Biaxial strain in the (10-10) plane as a control parameter for the mean nearest-neighbour distance of Si3Ge (P3m1)

The aim was to identify the biaxial strain in the (10-10) plane at which Si3Ge (P3m1) has a mean nearest-neighbour distance of 2.4472 Å, within 0.0010 Å. To this end, GFN1-xTB calculations were carried out with tblite. The available settings are restricted to -1, 0, +1 and +2 %.

At 0 %, a value of 2.4345 Å was obtained. The value obtained so far was too low. Since stretching a crystal usually moves its atoms apart, the search moved to +2 %, which gave 2.4471 Å. This result agrees with the target within the tolerance, so that no further runs were required.